Among 13 crystals that contain scandium, the aim is to find one whose mean nearest-neighbour distance is 1.93 Å, within 0.02 Å. Each candidate is calculated in turn with PBEsol using the unnamed code. Below, each candidate is listed with its mean atomic mass, which is known beforehand.

| candidate | structure | mean atomic mass (u) |
|---|---|---|
| LiScO2 | P6_3/mmc | 21.0 |
| Ba2ScTaO6 | P4/mmm | 59.7 |
| ScAuC | P6_3mc | 84.6 |
| YScAl2O6 | I-42m | 28.4 |
| LuScAl2O6 | I-42m | 37.0 |
| ScInN2 | P-6m2 | 46.9 |
| ScAlIn2N4 | Cm | 44.7 |
| ScCoH2 | Pmmm | 26.5 |
| Sc2InN3 | C2/c | 41.1 |
| Sc2AlN3 | P4/mmm | 26.5 |
| Sc4Al2GaInN8 | P2/m | 33.1 |
| NaScZn4P4 | P2/m | 45.3 |
| ScAgS2 | R3m | 54.2 |

Earlier results for crystals that contain scandium show that those with a higher mean atomic mass mostly have a larger mean nearest-neighbour distance. This guides the choice of the next candidate.

First, ScCoH2 is calculated. Its mean nearest-neighbour distance is 1.72 Å.

Too low, so Sc2InN3 is tried next, with a higher mean atomic mass of 41.1 u. Its result is 2.22 Å.

By a linear estimate from the last two results, the target lies near a mean atomic mass of 32.6 u. The closest remaining candidate is Sc4Al2GaInN8 (33.1 u), which gives 2.14 Å.

That is too high, so a crystal with a lower mean atomic mass comes next: YScAl2O6, whose mean atomic mass is 28.4 u. It gives 1.94 Å.

Since the value is within the tolerance, this crystal is the answer, and no further crystals need to be checked.